Among 8 crystals of space group P-6m2, one with a density of states near the Fermi level of 0.501 states/eV per atom, within 0.010 states/eV per atom, is wanted. The calculations are done with optB86b-vdW in VASP 6.6.1, candidate by candidate. Note the two steps: the structures were relaxed with PBEsol, and the properties were calculated afterwards with a different method.

For every candidate, the mean atomic mass is already known. It is given in the following table.

| candidate | mean atomic mass (u) |
|---|---|
| HfWN2 | 97.6 |
| Au3Pd3Sn2 | 143.4 |
| Pd4SiGe | 87.7 |
| Cu3Au3Sn2 | 127.4 |
| Ni4SiGe | 55.9 |
| Pt4SiGe | 146.8 |
| NiPd2IrGe2 | 101.5 |
| Mn6GePb | 76.2 |

In earlier results for crystals of space group P-6m2, the mean atomic mass and the density of states near the Fermi level mostly move in opposite directions, so a higher mean atomic mass points to a lower density of states near the Fermi level. This guides the choice.

A first calculation for Pt4SiGe gives 0.447 states/eV per atom.

That is too low. Moving to a lower mean atomic mass, we take Au3Pd3Sn2, whose mean atomic mass is 143.4 u. Its result is 0.487 states/eV per atom.

Too low. The next choice is NiPd2IrGe2, with a lower mean atomic mass of 101.5 u, and it yields 0.501 states/eV per atom.

That is close enough to 0.501 states/eV per atom, and the search among the crystals is complete.